Which share of V replaced by Cr brings the density of states near the Fermi level of V (bcc) to 0.9 states/eV per atom, within 0.1 states/eV per atom? The answer is sought with AM05 in Elk 10.4.9. The geometries come from an earlier relaxation with PBEsol. Calculations are available only at the following settings: 0, 25, 50 and 75 %.

The search begins at 0 %, with a result of 1.6 states/eV per atom.

Starting at an extreme setting gave a value above the target. The remaining candidates therefore all lie on one side, and 25 % is tried next. The result is 1.3 states/eV per atom.

Drawing a straight line through the last two results puts the target near 58 %. At the nearest setting, 50 %, the result is 0.9 states/eV per atom.

That falls within the tolerance, which ends the search. It took three runs in total.